**Finding a wanted band gap among crystals that contain tin**

The aim is to find which of 15 crystals that contain tin has a band gap of 3.08 eV, within 0.10 eV. The band gap is calculated with HSE06@PBE in GPAW 26.7.0, one candidate at a time. The crystal structures were relaxed beforehand with a different method, PBEsol.

For all candidates, the mean atomic mass is available in advance, as shown below.

| candidate | structure | mean atomic mass (u) |
|---|---|---|
| Sn2PbO3 | P2_1/m | 82.1 |
| GeSnTe2 | Cm | 111.6 |
| RbLaSn2O6 | I-42m | 55.8 |
| SnSiO3 | R-3 | 39.0 |
| SiGe4Sn | C2 | 72.9 |
| Ca2GeSn3O6 | Cm | 50.4 |
| Sn2OF5 | C2/m | 43.6 |
| SnSeO4 | Pnma | 43.6 |
| ZnBeGeSnP4 | I-4 | 48.7 |
| K2SnCl6 | Fm-3m | 45.5 |
| CdSi2SnO7 | C2 | 36.3 |
| BaSnS2 | P2_1/c | 80.0 |
| Hf2SnPbO6 | P4/mmm | 77.9 |
| SiSn | P3m1 | 73.4 |
| Ge3Sn3Te3Se2S | Cm | 95.6 |

In earlier results for crystals that contain tin, those with a higher mean atomic mass mostly had a smaller band gap. The search relies on this trend when choosing candidates. The search begins with SnSeO4, and the calculation gives 4.06 eV. This is too high, so the next candidate should have a higher mean atomic mass: RbLaSn2O6, with 55.8 u. It gives 3.14 eV. This crystal meets the target of 3.08 eV within the tolerance, and the search ends after two runs.